Identifying, among crystals of four elements, a crystal with the required formation energy

Calculations with VASP 6.6.1, using PBEsol, are performed candidate by candidate in order to find which of 10 crystals of four elements has a formation energy of -0.3997 eV/atom, within 0.0200 eV/atom. The table below gives the mean atomic mass of each candidate, which is known in advance.

```
candidate,mean atomic mass (u)
AlInBAs3 (Imm2),62.90
Al4SbAs2P (I-42m),51.31
In2NiPdSn4 (P-3m1),108.70
TiNbW2Si4 (Pmm2),77.60
AlGa3SbP3 (Pmm2),56.35
CdCu2PbTe4 (I-42m),119.64
CrCdSeS (R3m),68.86
In3Ag3Te5Se (Cm),115.42
Na3LiNb4O12 (R3),31.98
AlFe4Pd2Bi (R3m),84.02
```

For crystals of four elements, previous results indicate that the formation energy tends to be higher when the mean atomic mass is higher. This tendency informs which candidate is tried.

We begin with In2NiPdSn4, which gives -0.2314 eV/atom. To lower the result, a candidate with a lower mean atomic mass is needed, and AlFe4Pd2Bi (84.02 u) is calculated next, giving 0.0097 eV/atom. Against expectation, AlFe4Pd2Bi lies further from the target than before, which shows that the mean atomic mass alone does not decide the outcome. We proceed with the search. The next candidate, CrCdSeS, has a lower mean atomic mass, namely 68.86 u, since the last result was too high. Its value is -0.3924 eV/atom. As the value lies within the tolerance of the target, this crystal is the one sought, found after three runs.